## Finding the pressure that gives In6Se7 (P2_1/m) a prescribed lattice parameter a

At what pressure does the lattice parameter a of In6Se7 (P2_1/m) come to 9.177 Å? A result within 0.008 Å is accepted, and each run is made with LDA in CP2K. The settings at which a calculation may be performed are restricted to 0, 1, 2 and 3 GPa.

A starting value of 9.330 Å is obtained at 0 GPa. It is known that pressure usually shortens the lattice parameters. With the current value too high, the setting is therefore moved to 2 GPa, and 9.224 Å is obtained. A straight-line estimate from the last two runs gives approximately 2.9 GPa. The nearest possible setting, 3 GPa, is taken, and a value of 9.179 Å results. Since this lies within the tolerance, no further run is needed.